**Which of the crystals that contain lithium has the band gap we need**

Out of 12 crystals that contain lithium, we want the one with a band gap of 3.85 eV within 0.20 eV. The band gap comes from G0W0@PBE calculations in VASP, done candidate by candidate. The crystal structures were relaxed beforehand with PBEsol, not with the method used for these values.

Below is the mean atomic mass of each candidate, known before the search starts.

```json
[
  {"candidate": "KLiTe (P4/nmm)", "mean atomic mass (u)": 57.88},
  {"candidate": "Li6IBrCl4 (Cmmm)", "mean atomic mass (u)": 32.52},
  {"candidate": "NaLiMgGeO4 (Cm)", "mean atomic mass (u)": 23.86},
  {"candidate": "LiAlTe2 (R3m)", "mean atomic mass (u)": 72.28},
  {"candidate": "LiSbS2 (R-3m)", "mean atomic mass (u)": 48.21},
  {"candidate": "LiBiO3 (R3c)", "mean atomic mass (u)": 52.78},
  {"candidate": "SrLi2GeS4 (I-42m)", "mean atomic mass (u)": 37.80},
  {"candidate": "LiTaO3 (P4/mbm)", "mean atomic mass (u)": 47.18},
  {"candidate": "RbLiS2 (P3m1)", "mean atomic mass (u)": 39.13},
  {"candidate": "Li2CuI3 (P-3m1)", "mean atomic mass (u)": 76.35},
  {"candidate": "Li3BrCl2 (I4/mmm)", "mean atomic mass (u)": 28.60},
  {"candidate": "LiHS (Ama2)", "mean atomic mass (u)": 13.34}
]
```

Earlier results tell us that for crystals that contain lithium, the band gap is mostly smaller when the mean atomic mass is higher. That guides the choice here. For Li2CuI3, the first candidate, the band gap is 2.62 eV. Too low. The next candidate is LiAlTe2, with a lower mean atomic mass of 72.28 u, and it gives 1.59 eV. This goes against our rule of thumb: LiAlTe2 took us away from the target. So the mean atomic mass is only a rough guide, and the search goes on. To bring the value up we choose a lower mean atomic mass: KLiTe has 57.88 u and gives 3.93 eV. That meets the target of 3.85 eV within the tolerance, and the search stops here.